# Locating a specified Debye temperature among crystals that contain tin

Target: a Debye temperature of 285.45 K, within 10.00 K, among 11 crystals that contain tin. Each candidate is calculated with PBE in the unnamed code, one after the other.

Already known for every candidate is the mean atomic mass, listed here:

```
candidate    structure  mean atomic mass (u)
AlSn           WC type                  72.8
PdPtSn2          P-3m1                 134.7
CuSn4             Ccce                 107.7
Ba2ZrSnO6       P4/mmm                  58.1
Ge7Sn            P-43m                  78.4
SiGe4Sn3         P-43m                  84.3
Ge3SnTe2Se2         Pm                  93.7
SnPb2Se3         P-3m1                 128.3
Si3SnO8           Immm                  27.6
BaSnSeO2        P4/mmm                  73.4
Li2SnF6          P-31m                  27.4
```

In crystals that contain tin, the Debye temperature is mostly lower when the mean atomic mass is higher, as earlier results show. The search uses this trend to pick candidates.

The search starts with BaSnSeO2, which gives 335.34 K. With the value too high, SiGe4Sn3 follows, with a higher mean atomic mass of 84.3 u. It yields 279.24 K. With this value inside the tolerance, the crystal is the one sought, and the workflow finishes after two runs.